Which of the crystals that contain aluminium has the wanted effective hole mass

Aim: among 9 crystals that contain aluminium, find one with an effective hole mass of 1.2 mₑ, within 0.1 mₑ. Candidates are calculated one by one with r2SCAN in VASP 6.6.1. The structures used here were relaxed in advance at the PBEsol level. The band gap of every candidate is already known from earlier calculations. The values are these.

| candidate | band gap (eV) |
|---|---|
| Al3GaSb3P (Cm) | 0.80 |
| Sc2AlN3 (Cm) | 1.74 |
| ZnAlInO4 (R3m) | 2.41 |
| Al5InN6 (P2/m) | 4.16 |
| Al2GaSb2P (Cm) | 1.03 |
| Li2AlGaO4 (C2/m) | 5.58 |
| Al2SbAs (P-4m2) | 1.07 |
| AlInO3 (R3c) | 3.10 |
| Al4Ga4SbP7 (Pm) | 0.78 |

Earlier results suggest a rule for crystals that contain aluminium. Those with a larger band gap mostly show a larger effective hole mass, and the next candidate is picked accordingly.

For Al5InN6, the first candidate, the effective hole mass is 0.9 mₑ. That is too low, so next comes a crystal with a larger band gap: Li2AlGaO4, at 5.58 eV. It gives 1.2 mₑ. This is the crystal in question, and the search ends.